**Finding the strain along [11-20] under uniaxial stress that gives MgGeO3 (R-3) a target band gap**

Goal: a band gap of 3.85 eV (tolerance 0.01 eV) for MgGeO3 (R-3), by adjusting the strain along [11-20] under uniaxial stress. Method: LDA in SIESTA 5.4.2. Only the settings -0.75, 0, +0.75 and +1.5 % are open to me for calculations.

Starting point: 0 %, result 3.80 eV. With the value too low and only one run done, I chose +1.5 % as a probe. It gave 3.68 eV. A straight line through the last two runs reaches the target at about -0.63 %. The nearest available setting is -0.75 %, which gave 3.84 eV. The result lies within the tolerance of the target, so no further runs are needed.

The table below lists all runs described above in the order in which I made them.

| strain (%) | band gap (eV) |
|---|---|
| 0 | 3.80 |
| 1.5 | 3.68 |
| -0.75 | 3.84 |